### Screening films that contain aluminium for a target minimum direct gap

Which of 12 films that contain aluminium has a minimum direct gap of 1.66 eV within 0.10 eV? Minimum direct gap is calculated one candidate at a time with PBEsol in the unnamed plane-wave code. Known mean nearest-neighbour distances of the candidates, taken from earlier calculations, are listed below.

```json
[
  {"candidate": "Al3In2Sb5(11-20)", "crystal structure": "R3m", "film": "8.9 Å", "mean nearest-neighbour distance (Å)": 2.69},
  {"candidate": "Sc4AlN5(100)", "crystal structure": "I4/m", "film": "13.9 Å", "mean nearest-neighbour distance (Å)": 2.09},
  {"candidate": "ZnAlNO(100)", "crystal structure": "Pca2_1", "film": "13.7 Å", "mean nearest-neighbour distance (Å)": 1.84},
  {"candidate": "LiAlO2(001)", "crystal structure": "P4_12_12", "film": "4.7 Å", "mean nearest-neighbour distance (Å)": 1.73},
  {"candidate": "AlGa4SbAs4(010)", "crystal structure": "Cm", "film": "8.2 Å", "mean nearest-neighbour distance (Å)": 2.46},
  {"candidate": "AlGa4Bi5(100)", "crystal structure": "Imm2", "film": "9.0 Å", "mean nearest-neighbour distance (Å)": 2.73},
  {"candidate": "AlGa2N3(100)", "crystal structure": "Imm2", "film": "9.5 Å", "mean nearest-neighbour distance (Å)": 1.87},
  {"candidate": "Al2GaAs3(11-20)", "crystal structure": "P3m1", "film": "10.0 Å", "mean nearest-neighbour distance (Å)": 2.44},
  {"candidate": "Al5As2P3(010)", "crystal structure": "Imm2", "film": "9.8 Å", "mean nearest-neighbour distance (Å)": 2.37},
  {"candidate": "Al3Ga2Sb5(100)", "crystal structure": "C2", "film": "14.6 Å", "mean nearest-neighbour distance (Å)": 2.67},
  {"candidate": "AlP(110)", "crystal structure": "–", "film": "12 Å, P at the surface", "mean nearest-neighbour distance (Å)": 2.34},
  {"candidate": "Al2S3(10-10)", "crystal structure": "R-3c", "film": "5.2 Å", "mean nearest-neighbour distance (Å)": 2.20}
]
```

In earlier results for films that contain aluminium, mean nearest-neighbour distances and minimum direct gaps mostly move in opposite directions: a larger mean nearest-neighbour distance usually means a smaller minimum direct gap. This guides the choice.

LiAlO2(001) first. Its minimum direct gap comes out as 3.53 eV. The value is above the target, so the next candidate has a larger mean nearest-neighbour distance. This is Al5As2P3(010) (2.37 Å), which gives 1.18 eV. By a straight line through the last two results, the target lies near a mean nearest-neighbour distance of 2.24 Å. Al2S3(10-10), at 2.20 Å, comes nearest and gives 2.99 eV. Linear estimate for mean nearest-neighbour distance: about 2.32 Å. Next AlP(110), the nearest remaining at 2.34 Å: 1.60 eV. Close enough to 1.66 eV, so this is the crystal sought.